The aim is to find which of 10 films that contain mercury has a band gap of 0.36 eV, within 0.08 eV. The band gap is calculated for one candidate at a time with PBEsol in VASP 6.6.1.

The candidates and their mean nearest-neighbour distances, taken from earlier calculations, are as follows.

```
candidate          crystal structure                     film  mean nearest-neighbour distance (Å)
KHg2(110)                       Imma                   10.8 Å                                 3.16
Mg2ZnHgO4(110)                     –   8 Å, Hg at the surface                                 2.09
MgBeHgS3(11-20)                 P3m1                    3.9 Å                                 2.20
HgPtSn(110)             half-Heusler                    4.5 Å                                 2.72
ZnHgSe2(11-20)                  P3m1                    6.2 Å                                 2.45
ZrHgS3(11-20)                   R-3c                    9.9 Å                                 2.41
Cd2Hg3(101)                        –  12 Å, Cd at the surface                                 3.08
Ca2CdHg(110)                       –  10 Å, Cd at the surface                                 3.17
Mg2Cd2HgS5(11-20)                R3m                    6.1 Å                                 2.43
HgS(110)                 zinc blende                   10.4 Å                                 2.50
```

Among films that contain mercury, earlier calculations indicate that those with a larger mean nearest-neighbour distance generally have a smaller band gap, and the selection was made on this basis.

The first calculation, for KHg2(110), yields a band gap of 0.00 eV. The value falls short of the target. The next candidate therefore has a smaller mean nearest-neighbour distance: Cd2Hg3(101), at 3.08 Å, which gives 0.00 eV. Since the result is too low, HgS(110) is chosen next for its smaller mean nearest-neighbour distance of 2.50 Å. Its calculated value is 0.50 eV. A linear estimate based on the two most recent results suggests a mean nearest-neighbour distance near 2.66 Å. Calculated next is HgPtSn(110), the nearest remaining at 2.72 Å, giving 0.00 eV. The search ended without a result. On the evidence of the computed values and the rule that guided the selection, the sought crystal would have a mean nearest-neighbour distance between 2.50 Å and 2.72 Å, but none of the remaining untried candidates falls within that range. The closest value obtained was that of HgS(110), at 0.50 eV.